**Finding the pressure that gives Cs2BaPbCl6 (P4/mmm) a target band gap**

Calculations with PBE, done in Quantum ESPRESSO 7.5, are used to find the pressure at which the band gap of Cs2BaPbCl6 (P4/mmm) comes to 2.307 eV, within a tolerance of 0.030 eV. For reference, the available settings are 0, 2, 4 and 6 GPa, and no others.

The search starts at 0 GPa, with a result of 2.853 eV. A value above the target at the outermost setting leaves settings on one side only. The next, 2 GPa, yields 2.668 eV.

A linear estimate from the last two runs puts the target near 5.9 GPa. The closest setting that can be used is 6 GPa, and it gives 2.297 eV. This falls within the tolerance, so the search is complete.